Searching crystals that contain gallium for a given effective electron mass

Among 14 crystals that contain gallium I want to find one with an effective electron mass of 0.31 mₑ, within 0.02 mₑ. The effective electron mass is computed with PBEsol in the unnamed plane-wave code for one candidate after another. I start from the band gap of the candidates, which is known from earlier calculations:

| candidate | structure | band gap (eV) |
|---|---|---|
| ScGaO3 | R3 | 4.0 |
| Sc3GaIn2N6 | P3m1 | 1.0 |
| Ga4Cu2P2SeS3 | C2 | 0.4 |
| AlGa3As2P2 | Cm | 1.2 |
| Al2Ga4PN5 | C2 | 0.9 |
| MgGa2SnN4 | Pm | 0.9 |
| Sc3Al3Ga2B4N12 | P3 | 1.8 |
| ScAlGa4In2O12 | P1 | 2.2 |
| GdGa3O6 | C2/m | 2.3 |
| Ga6PN5 | P31m | 1.3 |
| Ga6SbAsP4 | Cm | 0.7 |
| LiGa3As2Se2 | P-4m2 | 0.7 |
| Ga3AlN4 | P3m1 | 2.3 |
| LuAl2GaO6 | Cm | 3.1 |

For crystals that contain gallium, I know from earlier results that the effective electron mass mostly rises with the band gap. Where I need a larger effective electron mass, I pick a candidate whose band gap is larger. The first candidate is Sc3GaIn2N6. It gives 0.26 mₑ. That is too low, so I turn to a crystal with a larger band gap: Ga6PN5, at 1.3 eV. It gives 0.15 mₑ. The result for Ga6PN5 moved away from the target, against the rule of thumb, so the band gap is not all that matters. I carry on with the search. Since the value lies below the target, I choose a crystal with a larger band gap. This is ScAlGa4In2O12 (2.2 eV), which gives 0.26 mₑ. Too low, then. I move to GdGa3O6, whose band gap is larger at 2.3 eV, and get 0.30 mₑ. That meets the target 0.31 mₑ within the tolerance, so the search ends with this crystal.